Among 16 films that contain copper, which one has a surface energy of 1.2 J/m² to within 0.1 J/m²? I find out by calculating candidates one by one with EAM, in LAMMPS 22 Jul 2025. For each candidate, the table gives its mean nearest-neighbour distance from earlier calculations.

| candidate | crystal structure | film | mean nearest-neighbour distance (Å) |
|---|---|---|---|
| Cu5W(10-10) | P6_322 | 7.7 Å | 2.49 |
| NiCu5(010) | Cmmm | 10.6 Å | 2.53 |
| Co3NiCu(010) | Imm2 | 3.5 Å | 2.49 |
| Al5Cu(100) | Cmmm | 7.9 Å | 2.61 |
| Al3Cu(010) | C2/m | 9.8 Å | 2.70 |
| Al2Cu2Pt(001) | C2/m | 17.8 Å | 2.60 |
| CoCuAg(11-20) | P3m1 | 6.6 Å | 2.51 |
| Cu3Au(11-20) | R-3m | 5.4 Å | 2.50 |
| ZrTiCu2(110) | P4/mmm | 8.9 Å | 2.69 |
| Fe2NiCu(110) | P4/mmm | 7.1 Å | 2.50 |
| CuAu(010) | C2/m | 13.7 Å | 2.65 |
| Ni2Cu3(100) | C2/m | 10.8 Å | 2.49 |
| Al2Cu(10-10) | CdI2 type | 12.3 Å | 2.54 |
| TiCu(110) | P4/nmm | 8.8 Å | 2.60 |
| CoNiCu2(110) | Pmmm | 6.1 Å | 2.49 |
| CoNiCuMo(100) | I-4m2 | 7.2 Å | 2.49 |

I choose candidates with the help of earlier results for films that contain copper: in these, the mean nearest-neighbour distance and the surface energy mostly move in opposite directions, so a larger mean nearest-neighbour distance points to a lower surface energy.

CoCuAg(11-20) comes first and gives 1.4 J/m². Too high. I therefore pick Al2Cu(10-10), whose mean nearest-neighbour distance is larger at 2.54 Å, and obtain 1.2 J/m². This crystal fits 1.2 J/m², and it ends the search after two runs.